At which biaxial strain in the (0001) plane does the density of AlNi (R-3m) reach 5.51 g/cm³, within 0.01 g/cm³? We answer this with PBE calculations in VASP. We can only run the calculations at -0.8, 0, +0.8 and +1.6 %.

The first run, at 0 %, gives 5.64 g/cm³.

So far the result is too high. We know that stretching a crystal usually lowers its density, so the next run uses +1.6 %. It gives 5.51 g/cm³. The value lies within the tolerance of the target, so no further runs are needed.